The aim was to find the strain along [0001] under uniaxial stress at which SiC (P6_3mc) attained a volume per atom of 10.76 Å³ within 0.01 Å³. Calculations were performed with PBE in VASP. Only the settings 0, +1, +2 and +3 % were available for the calculations.

The search began at 0 %, which gave 10.50 Å³.

The next step followed from the fact that stretching a crystal usually gives it more volume. Given that the value so far was too low, +1 % was evaluated and produced 10.58 Å³.

A straight line through the last two runs reached the target at about +3.2 %. The nearest available setting, +3 %, gave 10.76 Å³.

The result was accordingly accepted as matching the target of 10.76 Å³, and the search was stopped.

Each run reported above appears in the table below, listed in the order in which it was made.

```
strain (%)  volume per atom (Å³)
0                          10.50
1                          10.58
3                          10.76
```